**Finding the share of Br replaced by Cl that gives BeBr2 (Ibam) a chosen formation energy**

Goal: find the share of Br replaced by Cl at which the formation energy of BeBr2 (Ibam) equals -1.5577 eV/atom to within 0.0200 eV/atom. Method: r2SCAN+D3(BJ) calculations in VASP. For this question, the set of allowed settings is fixed: 0, 25, 50, 75 and 100 %.

We start at 100 %. The result is -1.6497 eV/atom.

The result of the first run, made at the edge of the range of settings, was below the target. This leaves settings on one side only. Of these, 75 % is run next, with the result -1.5642 eV/atom. The result meets the target of -1.5577 eV/atom within the tolerance. The search stops here.